The aim is the strain along [0001] under uniaxial stress at which the elastic constant C13 of B2SbAs (R3m) comes to 26 GPa, within 1 GPa. The runs use PBEsol in Quantum ESPRESSO. Calculations are available only at -3, -1.5, 0, +1.5 and +3 %.

A first calculation at 0 % returns 40 GPa. The value lies above the target. With one point the direction is unknown, so a second run follows at -1.5 %, giving 47 GPa. A straight line through the last two runs reaches the target at about +3.0 %. The nearest available setting, +3 %, gives 26 GPa. The value falls within the tolerance, and no further runs are needed.